Among 12 crystals of space group P4/mmm, we look for one with a formation energy of −1.6646 eV/atom, within 0.0700 eV/atom. The formation energy is calculated with PBE in GPAW 26.7.0 for one candidate after another. For each candidate, the table lists the mean nearest-neighbour distance from earlier calculations.

```
candidate   mean nearest-neighbour distance (Å)
TiNbAl2Cu4                                2.614
V2CN                                      2.070
ZrTiN2                                    2.215
AlCuPt2                                   2.671
ZnAlNi6C2                                 2.035
Hf2CN                                     2.302
FeCo7                                     2.480
Al3Ag                                     2.862
Ta2Al5Cu                                  2.712
SrCuO2                                    2.146
RuW                                       2.752
Ca2CuBiO4                                 2.260
```

Among crystals of space group P4/mmm, a larger mean nearest-neighbour distance has mostly gone together with a higher formation energy in earlier results, and this guides our choice.

1. We begin with AlCuPt2, for which the calculation gives −0.6838 eV/atom.
2. Since we are above the target, we choose a crystal with a smaller mean nearest-neighbour distance. Ca2CuBiO4, at 2.260 Å, gives −1.5287 eV/atom.
3. By a straight-line estimate, we want a mean nearest-neighbour distance of about 2.194 Å. The remaining candidate closest to this is ZrTiN2, at 2.215 Å, and it gives −1.6621 eV/atom.

That is close enough to the target of −1.6646 eV/atom, so this crystal is our answer.